Adjusting biaxial strain in the (10-10) plane to reach a specified density in TaVMo2C4 (R3m)

Target: a density of 10.09 g/cm³ (tolerance 0.03 g/cm³) for TaVMo2C4 (R3m), to be reached by adjusting the biaxial strain in the (10-10) plane. Method PET-OMAD-S, code UPET. The available settings are -4.5, -3, -1.5 and 0 %, and runs at any other setting are not possible.

A first calculation at 0 % yields 9.76 g/cm³. Because stretching a crystal usually lowers its density, a value that is too low calls for a move toward -3 %. That run gives 10.10 g/cm³. That meets the target of 10.09 g/cm³. Search complete. Between the runs, an interpolation puts exactly 10.09 g/cm³ at about -2.91 %.